# Setting the mean nearest-neighbour distance of TaBi2SbO8 (Cm) with the biaxial strain in the (010) plane: a worked example

Our task concerns TaBi2SbO8 (Cm). We look for the biaxial strain in the (010) plane at which its mean nearest-neighbour distance is 2.019 Å, within 0.001 Å. The calculations use PBEsol and run in VASP 6.6.1. Keep in mind that only a few settings are available. They are -0.75, 0, +0.75 and +1.5 %.

First we try −0.75 %. We obtain 2.015 Å. The current value is too low. Here the physics helps, since stretching a crystal usually moves its atoms apart. The next setting is therefore +0.75 %. It gives 2.024 Å. The last two runs define a straight line. That line hits the target near −0.08 %. We run at 0 %, the nearest setting, and obtain 2.019 Å. This result is within the tolerance. No more runs are needed.